Runs with PBE in VASP were carried out on HfO2 (rutile) to find the pressure that gives a band gap of 3.94 eV, within 0.01 eV. For this question, results can be obtained at 0, 3, 6 and 12 GPa only.

A first run was made at 12 GPa, giving 4.07 eV. Since the first run, at an extreme setting, gave a value that was too high, the settings on one side only are left. The next run is made with 6 GPa, giving 3.98 eV. Drawing a straight line through the last two results gives about 3.3 GPa for the target. At 3 GPa, the nearest setting available, 3.94 eV was found. The result lies within the tolerance of the target, and no further runs are made. In total, three runs were required.